The task is to find the strain along [11-20] under uniaxial stress at which AlN (wurtzite) has a volume per atom of 10.43 Å³. A deviation of 0.01 Å³ is allowed. Each run uses PBEsol in Quantum ESPRESSO 7.5. The runs are limited to -2.25, -1.5, -0.75 and 0 %.

The first run is at 0 %. It gives 10.48 Å³.

The last result was too high. The next step follows from the fact that stretching a crystal usually gives it more volume. We therefore try −1.5 %. The run gives 10.40 Å³.

Draw a straight line through the last two results. It meets the target near −0.94 %. The closest setting we can use is −0.75 %, which gives 10.44 Å³.

The value lies within the tolerance. We stop after three runs.